This section looks for a volume per atom of 10.65 Å³, to within 0.30 Å³, among 11 crystals of two elements. The volume per atom of each candidate is computed separately with r2SCAN in VASP 6.6.1. Each candidate's mean atomic mass is known beforehand and is given here.

\begin{tabular}{lr}
\hline
candidate & mean atomic mass (u) \\
\hline
LaH2 (fluorite) & 46.98 \\
MnO (rock salt) & 35.47 \\
TiAl2 (fluorite) & 33.94 \\
YGa3 (Cu3Au type) & 74.52 \\
VSi (rock salt) & 39.51 \\
TiO2 (rutile) & 26.62 \\
ZrO2 (Pca2\_1) & 41.07 \\
GaMo3 (Pm-3n) & 89.39 \\
TaAs2 (C2/m) & 110.26 \\
Na2Pb7 (P-3m1) & 166.26 \\
ZnCu2 (I4/mmm) & 64.16 \\
\hline
\end{tabular}

Earlier results for crystals of two elements show that those with a higher mean atomic mass mostly have a larger volume per atom. This trend guides the choice of candidates.

For the first candidate, TaAs2, the volume per atom comes out as 18.08 Å³.

This is too high, so a crystal with a lower mean atomic mass is next: ZnCu2, with a mean atomic mass of 64.16 u. It gives 12.15 Å³.

Joining the last two results by a straight line gives about 52.50 u as the mean atomic mass for the target. LaH2, with 46.98 u, is nearest among those left and gives 15.12 Å³.

Against the rule of thumb, the value for LaH2 departs from the target. The mean atomic mass is therefore only a partial guide, and the search continues. Being above the target, this calls for a lower mean atomic mass. TiO2, at 26.62 u, gives 10.45 Å³.

This result lies within the tolerance, so this crystal is the one looked for.